At what share of Sb replaced by Bi does the lattice parameter a of B4SbAsP2 (Pmm2) come to 3.3474 Å, give or take 0.0009 Å? This search answers the question with PET-OMAD-S calculations run in UPET 0.3.1. Runs are available at 0, 33.3, 66.7 and 100 % and at no other settings.

The first run, at 33.3 %, gives 3.3537 Å. This is too high. With a single run we cannot tell which direction to move, so a second run is made at 0 %. It gives 3.3469 Å. That meets the target: at 0 % the result is 3.3469 Å, found after two runs.